The goal: among 13 crystals that contain arsenic, find a maximum zone-centre phonon frequency without LO shift of 257.01 cm⁻¹. Within 20.00 cm⁻¹ is fine. The maximum zone-centre phonon frequency without LO shift comes from LDA, run in CP2K, candidate by candidate. For each candidate we already know the mean atomic mass. Here it is:

| candidate | mean atomic mass (u) |
|---|---|
| AlSbAsP (P3m1) | 63.7 |
| InBAsP (P3m1) | 57.9 |
| InBSbAs (Pmm2) | 80.6 |
| KTl2AsO4 (I-42m) | 73.3 |
| InSbAsN (P3m1) | 81.4 |
| GaBAsN (P-6m2) | 42.4 |
| GeAs (rock salt) | 73.8 |
| Al3AsP2 (I-4m2) | 36.3 |
| InAs (zinc blende) | 94.9 |
| AlGa2As3 (P3m1) | 65.2 |
| SbAsTeSe2 (R3m) | 96.4 |
| CaCd2As2 (P-3m1) | 82.9 |
| Ga2SbAs (P-4m2) | 84.0 |

We look at earlier results for crystals that contain arsenic. Those with a higher mean atomic mass mostly show a lower maximum zone-centre phonon frequency without LO shift. So we choose with that in mind.

1. Let's begin with Al3AsP2. We get 445.95 cm⁻¹.
2. Too high. So next we want a higher mean atomic mass. That's GaBAsN, at 42.4 u. It gives 926.91 cm⁻¹.
3. The result for GaBAsN moved away from the target. That goes against the rule of thumb. So the mean atomic mass isn't all that counts. We keep going. To bring the value down, a crystal with a higher mean atomic mass is taken: Ga2SbAs, at 84.0 u. Its result is 245.47 cm⁻¹.

So this is the crystal we were looking for.